## S (P3_121): setting the band gap by share of S replaced by Se

At which share of S replaced by Se does the band gap of S (P3_121) reach 0.41 eV, within 0.06 eV? Calculations with PBE+D4 in CP2K answer this. Sampling is restricted to 0, 33.3, 66.7 and 100 %, with nothing in between.

The search begins at 66.7 %, with a result of 0.83 eV.
One point cannot show which way lowers the value, so a second run is made at 100 %: 0.40 eV.
This falls within the tolerance, so the search for 0.41 eV ends with two runs.